The question here is at which pressure the volume per atom of Y2Ti2S2O5 (I4/mmm) reaches 13.9 Å³, within 0.1 Å³. We answer it with PET-MAD-S 1.6+D3(BJ) calculations in UPET. Runs can be done at 0, 4, 8 and 12 GPa, but not at any setting in between or beyond.

We start at 4 GPa and get 14.3 Å³. The current result is too high. Given that pressure lowers the volume per atom, the setting 8 GPa is the sensible next step, and it yields 13.9 Å³. That meets the target of 13.9 Å³. The search is complete after two runs.